Our question concerns MoSe2 (R3m): what number of layers brings its minimum direct gap to 1.588 eV, give or take 0.010 eV? To find out, we run LDA calculations in CP2K. The crystal structures used here had been relaxed beforehand with PBE+D3(BJ). Only 1, 2, 3 and 5 layers are available as settings for the runs, and any answer must be chosen from among them.

At 5 layers, where we start, the calculation gives 1.302 eV. Run one took an extreme setting and fell short. Settings on one side are all that is left. Trying 2 layers gives 1.512 eV. We are closer now, but not yet there, so we continue in the same direction to 1 layer and obtain 1.588 eV. This meets the target of 1.588 eV within the tolerance, and the search is complete.